The question is at which share of Co replaced by Ru the lattice parameter a of Co (fcc) comes to 3.51 Å, within 0.01 Å. It was answered by calculations with PBE using VASP 6.6.1. Calculations can be performed only at the following settings: 0, 3.7, 6.25 and 12.5 %.

At 6.25 %, the first calculation yielded 3.54 Å.

As the value was too high and the direction of change was not yet known, a second run was made at 12.5 %. It gave 3.56 Å.

Reversing the direction, a run was made at 3.7 %, which yielded 3.53 Å.

Continuing in the same direction, a run was made at 0 %, which yielded 3.51 Å.

The target of 3.51 Å was thus met within the tolerance, and no further runs were made.